The question was at which biaxial strain in the (110) plane AlRu (CsCl type) would have a volume per atom of 13.090 Å³, to within 0.030 Å³. Calculations with LDA in VASP 6.6.1 were used to answer it. Calculations could be done only for the settings -1.6, -0.8, 0, +0.8 and +1.6 %, and no values between or beyond these were available.

The first run, at 0 %, gave 12.973 Å³. At this point the value was too low. From physics, stretching a crystal usually gives it more volume. Following this, +0.8 % was run next and gave 13.107 Å³. At +0.8 % the value was 13.107 Å³, which met the target. The search took two runs. Interpolating between the runs, exactly 13.090 Å³ would have been reached at about +0.699 %.